Out of 13 crystals of space group P3m1, we look for a crystal whose effective hole mass comes to 0.646 mₑ, allowing 0.020 mₑ. Its effective hole mass is computed candidate by candidate with PBEsol in VASP 6.6.1. Each candidate's band gap is available from earlier calculations, and the table that follows sets these values side by side.

| candidate | band gap (eV) |
|---|---|
| Mg3HgSeS3 | 1.19 |
| Zr2HfPb3S9 | 0.57 |
| Zn4SeS3 | 1.56 |
| Zn4CdS5 | 1.41 |
| Be3CdSe2S2 | 2.25 |
| LaSc3O6 | 3.23 |
| MgZnPI | 0.77 |
| Si9GePb2C12 | 1.76 |
| MgZnCd4S6 | 1.34 |
| AlGaTlP3 | 0.51 |
| Mg8Hg4TeSe4S7 | 0.60 |
| Cd8SeS7 | 0.68 |
| Mg2Zn3CdS6 | 1.74 |

Since earlier results for crystals of space group P3m1 show that a larger band gap mostly goes with a larger effective hole mass, the band gap of each candidate serves as a guide in choosing which one to try.

The search begins with Mg3HgSeS3, which yields 0.406 mₑ. Since the value lies below the target, we turn to a crystal with a larger band gap, namely Si9GePb2C12 with 1.76 eV, and obtain 0.647 mₑ. This is within the tolerance around the target of 0.646 mₑ, so the crystal sought has been found.